The biaxial strain in the (0001) plane is sought at which the mean nearest-neighbour distance of Si3Ge5 (P3m1) comes to 2.4070 Å (tolerance 0.0004 Å). Method: Tersoff in LAMMPS. The calculations can be run at 0, +0.5, +1 and +1.5 % and at no other setting.

The run at 0 % comes out at 2.4013 Å. The value is too low. Since stretching a crystal usually moves its atoms apart, the next setting is +1 %, which gives 2.4072 Å. The target of 2.4070 Å is met within the tolerance, and the search stops here. Between the runs, an interpolation puts exactly 2.4070 Å at about +0.966 %.